# LaN (rock salt): finding the share of N replaced by P for a given lattice parameter a

The task is to find the share of N replaced by P at which LaN (rock salt) has a lattice parameter a of 5.5570 Å, within 0.0400 Å. The runs use PBE in VASP 6.6.1. Runs can be made only at 0, 25, 50, 75 and 100 %. Settings in between cannot be run.

At 0 %, the first run gives 5.3052 Å. A value that is too low at an end setting leaves one direction open. The search takes that direction. 25 % gives 5.5332 Å. The value 5.5332 Å at 25 % is within tolerance. The search ends after two runs.